The task is to find the biaxial strain in the (001) plane that brings the volume per atom of B2AsN (P-4m2) to 9.62 Å³, within 0.01 Å³. Calculations with r2SCAN in the unnamed plane-wave code answer it. We restrict the search to 0, +0.5, +1 and +1.5 %, since the setup allows runs at these settings only.

We begin with a run at 0 %, which gives 9.54 Å³.

The last run leaves the value too low. It is known that stretching a crystal usually gives it more volume. Accordingly, the next run takes +0.5 %, giving 9.62 Å³. The result matches 9.62 Å³ within the tolerance, and the search stops after two runs.